Using PBE in CP2K, runs at several settings of biaxial strain in its plane are made until the film height of ZrHfTe2Se2 (single layer) lies within 0.01 Å of 3.31 Å. Runs can be done only at -1.5, 0, +1.5 and +3 %.

Starting at 0 %, the result is 3.37 Å. The result lies above the target. To find the direction, a second run is made at -1.5 %: 3.42 Å. From the last two runs, a linear estimate gives about +1.8 %. Of the settings available, +1.5 % is nearest: 3.31 Å. That result is close enough to the target of 3.31 Å, and the search stops after three runs.